### Dependence of the electronic permittivity of Zr3TiO8 (P-43m) on share of Zr replaced by Hf

For Zr3TiO8 (P-43m), the share of Zr replaced by Hf is varied until the electronic permittivity lies within 0.02 of 5.70. The electronic permittivity at each setting is calculated with PBE in VASP 6.6.1. Runs are available only at 0, 33.3, 66.7 and 100 %.

We begin at 66.7 % and obtain 5.58. The result is below the target. To learn the direction, a run at 0 % follows, which gives 5.81.

A linear estimate from the last two runs puts the target near 32 %. The closest setting available is 33.3 %, and it yields 5.69. The result matches the target of 5.70 within the tolerance, so the search stops after three runs.